**Screening crystals that contain mercury for a chosen formation energy**

I look among 12 crystals that contain mercury for one with a formation energy of -0.680 eV/atom, to within 0.070 eV/atom. Each candidate is calculated in turn with PBEsol in Quantum ESPRESSO. For each candidate the mean nearest-neighbour distance is already known from earlier calculations, as follows.

```
candidate,structure,mean nearest-neighbour distance (Å)
MgHgSe2,P3m1,2.6004
MgHg3Te3Se,P4/mmm,2.9447
HgS,R3m,2.5459
Ta2Hg2O7,Fd-3m,2.0528
ZnHgTeSe,R3m,2.6081
ZnHg2Te3,I-4m2,2.7354
Mg5Cd2Hg3TeSeS8,Pm,2.4969
Hg2SeS,R-3m,2.7661
Ba2Al2HgO6,R-3m,1.9443
MgZn3Hg2Se6,Cm,2.4948
Hg8Te6SeS,Amm2,2.6962
Zn6BeHgS8,P3m1,2.2867
```

I go by a trend from earlier results for crystals that contain mercury: the ones with a larger mean nearest-neighbour distance mostly also have a higher formation energy.

1. I start with ZnHgTeSe: -0.275 eV/atom.
2. Since the value is too high, I pick MgZn3Hg2Se6, whose mean nearest-neighbour distance is smaller at 2.4948 Å. Result: -0.573 eV/atom.
3. The result is too high. Next is Zn6BeHgS8, with a mean nearest-neighbour distance of 2.2867 Å, which is smaller. It gives -0.740 eV/atom.

This is the crystal sought. Search finished after three runs.